The aim was to identify the biaxial strain in the (001) plane at which Sr2TiO4 (I4/mmm) has a minimum direct gap of 2.236 eV, within 0.007 eV. To this end, PBE calculations were carried out with Quantum ESPRESSO 7.5. The structures used here were obtained from a preceding relaxation with PBEsol. Runs can be performed only at the settings -3, -2, -1 and 0 %, and no intermediate values are accessible.

The search was started at 0 %, where 2.198 eV was found. The first run was performed at an end of the range of settings and fell short of the target. The remaining candidates therefore lay on one side only, and the calculation was repeated with -1 %, giving 2.238 eV. This is within the tolerance, and the search was therefore ended.